A crystal with the wanted electron affinity among films that contain oxygen

The task is to find, among 13 films that contain oxygen, one whose electron affinity is 1.7 eV, within 0.1 eV. I calculate candidates one by one with vdW-DF2 in SIESTA 5.4.2. These values use structures that I first relax with PBEsol.

From earlier calculations, the candidates have the following values of band gap.

```
candidate         crystal structure                     film  band gap (eV)
Mg2TiSiO6(100)                    –  10 Å, Ti at the surface           3.03
InGaZnO4(11-20)                 R3m                    6.6 Å           1.65
Sc2O3(0001)                    R-3c                    4.7 Å           2.33
In2Ge2O7(110)                  C2/m                   10.5 Å           1.44
Mg2SiGeO6(100)                    –  10 Å, Ge at the surface           2.58
ZnCd2HgO4(11-20)               P3m1                    5.2 Å           0.94
LuVO4(001)                   I4_1/a                    8.2 Å           2.55
CdSnO3(0001)                    R-3                   20.0 Å           1.34
Mg2SiSnO6(100)                    –  10 Å, Sn at the surface           2.33
Mg5ZnO6(100)                   C2/m                   12.7 Å           3.51
ZrHfO4(001)                  P2_1/c                   10.7 Å           3.42
Ba3In2O6(101)                I4/mmm                    8.2 Å           1.10
MgSiO3(100)                       –  10 Å, Si at the surface           3.18
```

Among films that contain oxygen, a larger band gap mostly goes with a smaller electron affinity, according to earlier results. That guides which candidate I try.

The first candidate is MgSiO3(100), with an electron affinity of 3.6 eV.

Too high, so I move to a larger band gap. Mg5ZnO6(100) has 3.51 eV and comes out at 1.8 eV.

This meets the target 1.7 eV within the tolerance, and the search ends with this crystal.